**How to set the biaxial strain in the (100) plane so that Mg2SiSnAs4 (I-4) reaches a chosen refractive index at 193 nm**

We want the biaxial strain in the (100) plane at which Mg2SiSnAs4 (I-4) has a refractive index at 193 nm of 2.07, give or take 0.01. The runs below use mTASK in VASP. The crystal structures were relaxed beforehand with HSE06, not with the method used for these values. The settings available are -2, -1, 0, +1 and +2 %. No other values can be run.

The first run, at +2 %, gives 2.05.
Too low on the first try, and that try was already at one end of the range. So the remaining candidates all lie on one side, and the next run uses 0 %, giving 2.09.
A linear estimate from the last two runs says about +1.0 %. So the next run is at +1 %, the nearest available, giving 2.07.
That meets the target within the tolerance, and the search ends here.